The effective hole mass of crystals of four elements and the search for a prescribed value

One of 11 crystals of four elements with an effective hole mass of 0.298 mₑ, within a tolerance of 0.060 mₑ, is sought. The candidates are calculated in turn with PBE, using VASP 6.6.1. From earlier calculations, the minimum direct gap is known for each of the candidates. The table below gives these values.

```
candidate,structure,minimum direct gap (eV)
Al6GaAs6N,Imm2,0.96
Ga4Te2SeS,Pm,1.17
CsRbMg2I6,P-6m2,3.18
Li2TaNbO6,C2/c,3.94
KSn2BiO6,Amm2,1.76
Ba2NaLiP2,P-62m,0.80
NaLi4Tl3S4,P-43m,1.47
AlGa3B2P6,Cm,1.45
ZrHfSn2O8,Cmm2,2.42
Cd6Te3Se2S,Cm,0.30
YSc2Al2N5,C2/m,1.54
```

The choice is guided by a trend seen in earlier results for crystals of four elements: among them, a larger minimum direct gap mostly goes with a larger effective hole mass.

For the first candidate, Ga4Te2SeS, the calculation gives 0.831 mₑ.

This result is too high, so a crystal with a smaller minimum direct gap is taken next: Cd6Te3Se2S, with a minimum direct gap of 0.30 eV. It gives 0.138 mₑ.

A straight line through the last two points meets the target at a minimum direct gap of about 0.50 eV. The candidate nearest to this among those left is Ba2NaLiP2 (0.80 eV), which gives 0.312 mₑ.

With this, the crystal that was sought has been found.